### The pressure at which Zn2Cd4TeS5 (P3m1) reaches the wanted density

Our aim was to tune the pressure until the density of Zn2Cd4TeS5 (P3m1) came within 0.01 g/cm³ of 4.98 g/cm³. All runs were done in the unnamed code with r2SCAN+D3(BJ). The calculations could be done at 0, 0.5, 1 and 2 GPa only.

We started at 0 GPa and got 4.91 g/cm³.
Our current value is too low. From physics we expect that pressure raises the density. Following that, we chose 0.5 GPa, and it gave 4.95 g/cm³.
Following a straight line through the two latest points, the target should be at roughly 0.88 GPa. At 1 GPa, the closest setting available, we get 4.98 g/cm³.
This is close enough to 4.98 g/cm³, and we are done after three runs.